Among 10 crystals that contain tin, one is sought whose minimum direct gap equals 2.086 eV to within 0.100 eV. Candidates are calculated in turn with PBE0@PBE, using GPAW 26.7.0. These calculations start from structures that had been relaxed with PBEsol. Each candidate is listed below with its mean atomic mass, a quantity already known:

```
candidate           mean atomic mass (u)
ZrSnPb2O6 (R3m)                     72.0
SnO2 (P1)                           50.2
HfSn3O8 (Cmmm)                      55.2
SnSiO4 (C222_1)                     35.1
ZnSnP2 (I-42d)                      61.5
BeSnAs2 (I-42d)                     69.4
Sr2ZrSnO6 (Pmm2)                    48.1
Sn2P2O7 (P2_1/c)                    37.4
Li2CdSnS4 (Pmn2_1)                  46.7
MgSnO3 (R-3)                        38.2
```

The selection is guided by a trend found earlier for crystals that contain tin: those with a higher mean atomic mass tend to have a smaller minimum direct gap. Starting with ZnSnP2, one obtains a minimum direct gap of 2.308 eV. This is too high, so a crystal with a higher mean atomic mass is taken next: BeSnAs2, whose mean atomic mass is 69.4 u. It gives 2.046 eV. This crystal is the one sought, and the search concludes after two runs.